This entry finds the biaxial strain in the (0001) plane at which the density of CuScO2 (R-3m) reaches 4.343 g/cm³, within 0.020 g/cm³. Calculations with TPSS in VASP 6.6.1 supply each value. Runs are possible at 0, +1.5, +3 and +4.5 % only.

The search begins at +1.5 %, which yields 4.397 g/cm³. The value so far is too high. Since stretching a crystal usually lowers its density, the search moves to +3 %, which gives 4.304 g/cm³. Between the neighbouring settings +1.5 % and +3 % the result passes 4.343 g/cm³, yet neither setting reaches the tolerance. The search reports +3 % as the closest, with 4.304 g/cm³, and estimates from a straight line that the target lies at about +2.4 %.